### The elastic constant C13 of ZnSiN2 (P3m1) as a function of biaxial strain in the (0001) plane

I now ask what biaxial strain in the (0001) plane brings the elastic constant C13 of ZnSiN2 (P3m1) to 87.45 GPa, allowing a tolerance of 1.00 GPa. To find out, I carried out a series of PBEsol calculations in Quantum ESPRESSO 7.5. Calculations are available only at the following settings: -2, -1, 0, +1 and +2 %.

I started the search at -2 %, where the value comes out as 105.70 GPa.
I began at one end of the range of settings, and the result there was too high. All remaining candidates lie on the opposite side, so the second run uses -1 %. It gives 99.13 GPa.
On a linear estimate from the last two runs, the target lies at about +0.8 %. The next run was therefore at +1 %, which is as close as the settings allow, and it gives 87.14 GPa.
With this result inside the tolerance, no further runs are needed. The search took three runs.